Among 9 crystals that contain indium, the one with a band gap of 0.98 eV, within 0.03 eV, is sought. The band gap is calculated for one candidate at a time, with r2SCANh in VASP 6.6.1. A separate method, HSE06, was used earlier to relax the structures. The mean atomic mass is already known for each candidate. It is listed below.

```
candidate,structure,mean atomic mass (u)
Zn2InCuS4,I-42m,54.67
GaInS2,R3m,62.17
InAgSe2,I-42d,95.16
In3Ru,P4_2/mnm,111.38
In3Os,P4_2/mnm,133.67
In2S3,R-3c,65.16
GaInP2,P3m1,61.62
ScInS2,R3m,55.97
GaInAg2O4,P2/m,58.03
```

It has been found for crystals that contain indium that, where the mean atomic mass is higher, the band gap is mostly smaller. This guides the search. A first calculation is made for In3Ru. It gives 0.74 eV. This is too low. So a crystal with a lower mean atomic mass is taken next: InAgSe2, with 95.16 u. It gives 0.99 eV. This crystal meets the requirement. The search is finished after two runs.